## Picking a crystal from crystals that contain arsenic by its band gap

Which of these 12 crystals that contain arsenic has a band gap of 1.938 eV, within 0.100 eV? I calculated the band gap with PBE0@PBE in GPAW 26.7.0, one candidate at a time. The crystal structures were relaxed with PBE before these calculations. For each candidate the mean atomic mass is already known and given here.

```
candidate,structure,mean atomic mass (u)
B3SbAs2,Imm2,51
GaAsO4,P3_121,35
In4AsP3,Amm2,78
GaInAsP,Pmn2_1,73
Al2AsP,P-4m2,40
Mg2ZnAsP,P3m1,44
B3SbAs2,Cc,51
Al2Ga2AsP2N,Cm,43
LiGaAs2O7,C2,31
Cd2As2O7,C2/m,44
Al4SbAsP2,Cm,46
Y4AsClO4,C2/m,53
```

In earlier results for crystals that contain arsenic, the band gap is mostly smaller when the mean atomic mass is higher. This trend guides the choice. The first candidate is GaAsO4, and its band gap comes out as 5.683 eV. Since the result is above the target, I picked GaInAsP, with a higher mean atomic mass of 73 u. Its result is 1.561 eV. Since the result is below the target, I picked Y4AsClO4, with a lower mean atomic mass of 53 u. Its result is 1.848 eV. This is the crystal I was looking for, so the search ends here.